For ZnCd2Te3 (Imm2), we want a volume per atom of 32.817 Å³ (within 0.008 Å³) and ask which strain along [001] under uniaxial stress gives it. Calculations with r2SCAN in the unnamed plane-wave code were used to find out. The calculations could be done at -0.75, 0, +0.75 and +1.5 % only.

The run at 0 % comes out at 32.876 Å³. So far the value is too high. We know that stretching a crystal usually gives it more volume, so the next step was −0.75 %, which gave 32.822 Å³. That lies within the tolerance of the target, so no more runs are needed.